Search over pressure for Al4Ni (C2/m), target mean nearest-neighbour distance 2.56 Å within 0.01 Å, using PBE in SIESTA. The settings are limited to 0, 5, 10 and 15 GPa.

The first setting, 0 GPa, gives 2.58 Å.

Pressure usually brings the atoms closer together. With the value too high, this points to 5 GPa, which gives 2.56 Å.

This lies within tolerance. No further runs are needed.